Calculations with rev-vdW-DF2 in CP2K 2026.2 are used to find the pressure that gives Cs2InAuBr6 (Fm-3m) a density of 5.34 g/cm³, with a tolerance of 0.02 g/cm³. Runs are available at 0, 0.5, 1 and 2 GPa and at no intermediate or further settings.

The run at 0 GPa is the first and gives 5.18 g/cm³. It is known that pressure raises the density. With the current value too low, this points to 0.5 GPa as the next setting. The run gave 5.26 g/cm³.

Drawing a straight line through the last two points puts the target near 1.00 GPa. The run at 1 GPa, the nearest available setting, gives 5.34 g/cm³. This is sufficiently close to the target of 5.34 g/cm³, so the search ends after three runs.